### Selecting a crystal from crystals that contain bismuth by its formation energy

Among 10 crystals that contain bismuth, I look for one whose formation energy is −2.097 eV/atom within 0.070 eV/atom. Each candidate gets its own PBEsol calculation in GPAW. Earlier calculations provide the mean nearest-neighbour distance for all candidates, as follows.

| candidate | mean nearest-neighbour distance (Å) |
|---|---|
| Mn2CuBiSe4 (Cm) | 2.457 |
| In2Cu3Bi (Amm2) | 2.641 |
| Al3BiAs2 (I-4m2) | 2.526 |
| InAg5BiO6 (P312) | 2.142 |
| Hf3Ru3BiAsP (P-6) | 2.551 |
| AlBiO4 (P-42_1m) | 1.953 |
| BiSbTe2S (R3m) | 2.933 |
| TlBiS2 (P-6m2) | 2.809 |
| SrTaPbBiO6 (Cm) | 2.083 |
| TaNbGe2BiSb (Imm2) | 2.757 |

For crystals that contain bismuth, earlier results link a larger mean nearest-neighbour distance to a higher formation energy in most cases. I pick candidates with this in mind.

I start with TaNbGe2BiSb, which gives −0.234 eV/atom.

The result is above the target. Next is SrTaPbBiO6, with a smaller mean nearest-neighbour distance of 2.083 Å, which gives −2.090 eV/atom.

That matches the target of −2.097 eV/atom within the tolerance, and I stop after two runs.